Goal: find the strain along [010] under uniaxial stress at which the volume per atom of ZrHfTi2O8 (Pm) reaches 11.47 Å³, within 0.02 Å³. Calculations with MACE-MPA-0 in MACE are used to answer this. Of all possible settings, only -1.5, 0, +1.5 and +3 % can be used in a run.

A first run is made at 0 % and gives 11.23 Å³.

Because stretching a crystal usually gives it more volume, a value that is too low means stepping toward +3 %. Result: 11.47 Å³. This meets the tolerance. Search finished.